Screening films with (100) faces that contain bromine for a wanted electron affinity

Which of these 12 films with (100) faces that contain bromine has an electron affinity of 2.97 eV, to within 0.09 eV? We work through them one at a time with PBEsol in Quantum ESPRESSO.

For each candidate, the band gap is known from earlier calculations and is given in the following table.

| candidate | crystal structure | film | band gap (eV) |
|---|---|---|---|
| K5Br2Cl3(100) | Immm | 4.5 Å | 4.4 |
| Na5Br2Cl3(100) | C2/m | 9.1 Å | 4.4 |
| CsPbBr3(100) | I4/mcm | 4.1 Å | 1.9 |
| LiCuBr2(100) | Pmn2_1 | 6.0 Å | 2.4 |
| PbHBrO(100) | Pnma | 10.9 Å | 2.7 |
| Mg3H2Br2Cl2(100) | – | 7 Å, Br at the surface | 4.2 |
| Cs2SnBrCl5(100) | I4mm | 11.1 Å | 2.4 |
| CsSrBr3(100) | Pnma | 8.4 Å | 4.2 |
| LiAg2Br3(100) | Cmmm | 8.4 Å | 0.9 |
| PbBrF(100) | P4/nmm | 4.1 Å | 3.4 |
| Mg3Br4F2(100) | I4/mmm | 11.6 Å | 3.4 |
| BaBiBrO2(100) | I4mm | 6.1 Å | 1.6 |

To pick candidates we lean on earlier results for films with (100) faces that contain bromine: those with a larger band gap mostly have a smaller electron affinity.

Our first calculation is for Cs2SnBrCl5(100): 4.62 eV. Above target, so we go to K5Br2Cl3(100), whose band gap is larger at 4.4 eV. Result: 1.51 eV. The result is below the target. We move to a smaller band gap and pick PbHBrO(100) (2.7 eV), which gives 3.81 eV. That is too high, so next we take a crystal with a larger band gap: PbBrF(100), whose band gap is 3.4 eV. It gives 3.42 eV. Too high. The next candidate is Mg3H2Br2Cl2(100), with a larger band gap of 4.2 eV, and it gives 3.05 eV. That is close enough to 2.97 eV, and this crystal is the one we were after.